### Density of states near the Fermi level of Ti3Al2Mo (P-3m1) as a function of thickness of a film with (10-10) faces

For Ti3Al2Mo (P-3m1), the thickness of a film with (10-10) faces is sought at which the density of states near the Fermi level equals 1.33 states/eV per atom, with a tolerance of 0.03 states/eV per atom. The values are obtained from calculations with LDA in CP2K. The crystal structures used in these calculations had previously been relaxed with r2SCAN. The set of permitted settings comprises 3.9, 7.7, 11.6 and 15.4 Å and nothing beyond these.

The search begins at 11.6 Å, where the result is 0.76 states/eV per atom.

The value falls short of the target, but one run gives no indication of the direction to take. A second run at 3.9 Å gives 1.33 states/eV per atom. The value falls within the accepted tolerance, which brings the search to an end after two runs.